# How the pressure is chosen to give ZrC (rock salt) a wanted product of resistivity and mean free path

The task is to find the pressure at which ZrC (rock salt) has a product of resistivity and mean free path of 29.68 ×10⁻¹⁶ Ω m², within 0.10 ×10⁻¹⁶ Ω m². For this, calculations are made with PBEsol in Quantum ESPRESSO 7.5. Runs are restricted to a fixed set of settings, namely 0, 5, 10, 15 and 20 GPa.

The search is started at 0 GPa, where 30.49 ×10⁻¹⁶ Ω m² is obtained. The search was started at an extreme setting, and the result came out too high. Only one direction is left open. With 5 GPa, the next run yields 30.34 ×10⁻¹⁶ Ω m². Moving in the same direction as before, the next run is made at 10 GPa. This is done because the last step went the right way but not far enough. It gives 29.67 ×10⁻¹⁶ Ω m². The required accuracy has been reached, and the search is finished with three runs.

The runs are collected in the following table in the order in which they were carried out.

\begin{tabular}{lr}
\hline
pressure (GPa) & resistivity × mean free path (×10⁻¹⁶ Ω m²) \\
\hline
0 & 30.49 \\
5 & 30.34 \\
10 & 29.67 \\
\hline
\end{tabular}